A search by band gap among crystals of four elements

This search goes through 10 crystals of four elements to find a band gap of 0.6 eV, within 0.1 eV. We calculate the band gap with PW91 in Quantum ESPRESSO for one crystal at a time. The crystal structures come from an earlier relaxation with LDA. For every candidate, we already know the mean atomic mass, listed here:

\begin{tabular}{lr}
\hline
candidate & mean atomic mass (u) \\
\hline
SiGeSe2S2 (C2) & 53.8 \\
Al3GaIn2N6 (P3m1) & 38.7 \\
Mg2TiGeO6 (R3) & 26.5 \\
Sc2Al3GaN6 (P3m1) & 27.1 \\
Y2Al3GaN6 (P3m1) & 34.4 \\
AlIn4As2P3 (R3m) & 72.9 \\
Os2P2NCl (Pc) & 82.0 \\
BaZrAg2Sb4 (P4mm) & 116.4 \\
CuBiSeO (P4/nmm) & 91.9 \\
BaHfAg2Sb4 (P4mm) & 127.3 \\
\hline
\end{tabular}

The choice follows a trend from earlier results for crystals of four elements: those with a higher mean atomic mass mostly have a smaller band gap.

The search starts with BaZrAg2Sb4, whose band gap comes out as 0.0 eV. The value falls short, so the search moves to a lower mean atomic mass. CuBiSeO, at 91.9 u, returns 0.4 eV. A straight line through the last two results puts the target at a mean atomic mass of about 79.7 u. Among the crystals left, Os2P2NCl comes nearest with 82.0 u, and it gives 0.2 eV. Os2P2NCl does not follow the rule of thumb: its result lies further from the target, so more than the mean atomic mass matters. Since the value is too low, we choose AlIn4As2P3, with a lower mean atomic mass of 72.9 u. The calculation gives 0.5 eV. With this result, the search has found the crystal it needs.